The aim is to find the pressure at which SiGePbC (R3m) has a volume per atom of 17.8 Å³ to within 0.1 Å³. Each run is a PBEsol calculation in Quantum ESPRESSO 7.5. No settings other than 0, 4, 8 and 16 GPa can be run.

The search begins at 8 GPa, with a result of 16.5 Å³.

The value so far is too low. Since pressure lowers the volume per atom, the next run uses 0 GPa, which gives 17.8 Å³. That matches the target of 17.8 Å³ within the tolerance, and the search stops here.